### Finding the strain along [001] under uniaxial stress that gives GaInTl2Se4 (I-42m) a target band gap

Here I determine, with PBEsol calculations in GPAW with local orbitals, the strain along [001] under uniaxial stress at which GaInTl2Se4 (I-42m) has a band gap of 0.68 eV within 0.01 eV. The crystal structures had been relaxed with PBE before these calculations. Runs were possible only at 0, +1.5, +3 and +4.5 %, so the answer is limited to these settings.

My first run is at 0 % and yields 0.57 eV. The first run uses the setting at one end of the range and gives a value that is too low. Only settings on one side remain, so +3 % comes next. It gives 0.68 eV. This falls within the tolerance, so I ended the search.